Calculations with r2SCAN, performed in GPAW, are used to determine the pressure at which the Fermi velocity of AlCo (CsCl type) equals 2.989 ×10⁵ m/s to within 0.010 ×10⁵ m/s. Calculations are available only at the following settings: 0, 3, 6 and 12 GPa.

The search begins at 0 GPa, where the result is 2.933 ×10⁵ m/s.

The first run used the extreme setting, and the value it gave is too low. Only settings on one side of the range remain, so 3 GPa is tried next. It gives 2.989 ×10⁵ m/s.

With this result inside the tolerance, the search is complete after two runs.